**Screening crystals of four elements for a specified density**

The density of 13 crystals of four elements is calculated one candidate at a time, with PBE in the unnamed plane-wave code, until one reaches 8.29 g/cm³ within 0.20 g/cm³.

Known mean atomic mass of the candidates:

```
candidate            mean atomic mass (u)
HfSi2SnO8 (Cmmm)                    40.11
ZrHfSi2O8 (I-4m2)                   37.82
Ca4VPS8 (C2/m)                      35.62
RbYCr2O6 (P4/mmm)                   37.44
CsGaBrF2 (Imm2)                     64.11
In4SiGe3O14 (R-3m)                  42.24
Ca3BAsO3 (P6_3/mmc)                 31.75
CoPtSiGe (P2_1)                     88.68
BaSrHf2O6 (Fm-3m)                   67.79
AlIn3B2P6 (Cm)                      48.24
Zr2Ge2TeO (P4mm)                    78.55
SiGeSnAs4 (P2)                      74.16
ZrHf2SiO8 (Pmmm)                    50.36
```

Earlier results for crystals of four elements show that a higher mean atomic mass mostly goes with a higher density. This guides the choice of candidates.

1. For ZrHfSi2O8, the first candidate, the density is 5.64 g/cm³.
2. The value falls short of the target, so the next candidate has a higher mean atomic mass. Zr2Ge2TeO, at 78.55 u, gives 6.89 g/cm³.
3. The result lies below the target, so CoPtSiGe is tried next, as its mean atomic mass is higher (88.68 u). It gives 10.41 g/cm³.

No candidate was found for the target of 8.29 g/cm³. The expected mean atomic mass lies between 78.55 u and 88.68 u, as set by the results and the search rule, and no untried candidate has a value there. Zr2Ge2TeO came closest, with 6.89 g/cm³.